**Search over pressure for a target lattice parameter c of ZrSi2GeO8 (P3)**

The aim is to find the pressure at which ZrSi2GeO8 (P3) has a lattice parameter c of 9.303 Å, within 0.007 Å. Each run is a MACE-MPA-0 calculation in MACE 0.3.16. Calculations are limited to 0, 2, 4 and 8 GPa.

Starting at 0 GPa gives 9.451 Å. The result so far is too high, and pressure usually shortens the lattice parameters. This points to 4 GPa. Result: 9.387 Å. A straight line through the last two runs reaches the target at about 9.2 GPa. The nearest available setting is 8 GPa, which gives 9.307 Å. That meets the target of 9.303 Å. Search complete.

The runs are summarized below in the order in which they were performed.

\begin{tabular}{lr}
\hline
pressure (GPa) & c (Å) \\
\hline
0 & 9.451 \\
4 & 9.387 \\
8 & 9.307 \\
\hline
\end{tabular}